This example searches among 14 crystals that contain cobalt. The goal is a mean nearest-neighbour distance of 2.265 Å, within 0.010 Å. Each run calculates one candidate with MACE-MPA-0 in MACE 0.3.16. The table lists the known mean atomic mass of each candidate.

| candidate | mean atomic mass (u) |
|---|---|
| GaCo2Pt2Ge (P-6m2) | 108.4 |
| Fe2Co2Pt (R3m) | 84.9 |
| CoNiPtSi6 (P3m1) | 53.5 |
| MnCo4Ni3 (P-4m2) | 58.3 |
| CoPdSiGe (P2_1) | 66.5 |
| InCoCuAg (P3m1) | 86.3 |
| HfAlCoRh (P4mm) | 91.8 |
| CoPt2RuSi4 (Pm) | 82.8 |
| CoNiSnS4 (Cm) | 52.1 |
| Co6Ni5Rh (P3m1) | 62.5 |
| Co6WMo (P-6m2) | 79.2 |
| Co2NiAg (P4/mmm) | 71.1 |
| Co5Ru3 (P3m1) | 74.7 |
| Al5CoPt (Cm) | 55.6 |

Earlier results for crystals that contain cobalt show that those with a higher mean atomic mass mostly have a larger mean nearest-neighbour distance. We use this to choose the next candidate.

1. Start with CoPt2RuSi4. Its mean nearest-neighbour distance is 2.368 Å.
2. The value exceeds the target. Next is CoPdSiGe, with a lower mean atomic mass, namely 66.5 u. The calculation gives 2.335 Å.
3. The value is above the target. The next candidate should have a lower mean atomic mass. We take Al5CoPt, whose mean atomic mass is 55.6 u. The result is 2.540 Å.
4. For Al5CoPt the value moved the wrong way. The rule of thumb fails here. The mean atomic mass alone does not decide the result. We continue. We are too high. A crystal with a lower mean atomic mass should help. CoNiSnS4 has 52.1 u and gives 2.264 Å.

So this is the crystal we wanted. The search took four runs.